To find out at which strain along [001] under uniaxial stress the density of Tl2CdGeTe4 (I-42m) equals 7.57 g/cm³ within 0.01 g/cm³, a series of PBEsol runs was made in VASP. We only have calculations at -2, -1, 0, +1 and +2 %, so those are the settings to choose from.

We start at 0 %, which gives 7.53 g/cm³. So far the result is too low. We know that stretching a crystal usually lowers its density, so the search moves to -2 %. That run gives 7.59 g/cm³. The last two points, joined by a straight line, hit the target at about -1.3 %. At -1 %, the nearest setting on offer, the result is 7.56 g/cm³. This is close enough to the target of 7.57 g/cm³, and the search ends after three runs.